### Selecting a crystal by elastic constant C33 from a set of crystals of space group P3m1 that contain selenium

Which of 13 crystals of space group P3m1 that contain selenium has an elastic constant C33 of 109 GPa, to within 1 GPa? We calculate the elastic constant C33 for one candidate at a time, using Stillinger-Weber in LAMMPS 22 Jul 2025. For each candidate, the volume per atom has been calculated before, and we gather these values in the table below.

| candidate | volume per atom (Å³) |
|---|---|
| Zn2Hg2Te2SeS | 27.39 |
| Cd4Hg2Te5Se | 32.81 |
| Cd5HgTeSe5 | 28.74 |
| Hg8SeS7 | 25.48 |
| ZnCd3TeSe3 | 27.87 |
| Cd6Te3Se2S | 30.20 |
| Hg4TeSe3 | 29.46 |
| Cd2TeSe | 30.73 |
| Cd4Hg2Se5S | 27.34 |
| Zn5HgTe3Se3 | 26.22 |
| Zn4TeSe3 | 24.29 |
| ZnCd5SeS5 | 24.41 |
| Cd4TeSe3 | 29.16 |

For crystals of space group P3m1 that contain selenium, earlier results indicate that volume per atom and elastic constant C33 mostly run against each other. A larger volume per atom tends to mean a smaller value of elastic constant C33, and we let this steer the search.

We start with Cd2TeSe, for which the calculation gives 86 GPa. This is too low, so we turn to a crystal with a smaller volume per atom: Zn5HgTe3Se3, whose volume per atom is 26.22 Å³. It gives 102 GPa. That falls short, so we pick a candidate with a smaller volume per atom, namely ZnCd5SeS5 (24.41 Å³), which yields 124 GPa. From a linear estimate through the last two results, the target should lie at a volume per atom near 25.64 Å³. Of the candidates still open, Hg8SeS7 at 25.48 Å³ is nearest. It gives 104 GPa. Having completed four runs, we can state the outcome of the exercise. The rule of the search, read against the results obtained, requires a volume per atom between 24.41 Å³ and 25.48 Å³ if the crystal is to reach 109 GPa. Since none of the remaining candidates has a volume per atom in that range, the search stops here without a match, the nearest result being 104 GPa for Hg8SeS7.